Which biaxial strain in the (001) plane brings the volume per atom of PtSn4 (Ccce) to 22.921 Å³, within 0.070 Å³? Calculations with PBEsol, done in VASP 6.6.1, settle this. Only the settings -2, -1, 0, +1 and +2 % can be computed.

First run at 0 %. Result: 23.439 Å³. Result so far: too high. From physics, stretching a crystal usually gives it more volume. The search therefore continues with -2 %, which gives 22.803 Å³. Between -2 % and 0 % the value crosses the target. A run at -1 % follows and gives 23.132 Å³. Settings -2 % and -1 % are neighbours. Their results bracket 22.921 Å³, but neither lies within the tolerance. No setting in between is available. Best result: -2 %, with 22.803 Å³. Estimate from a straight line: about -1.6 %.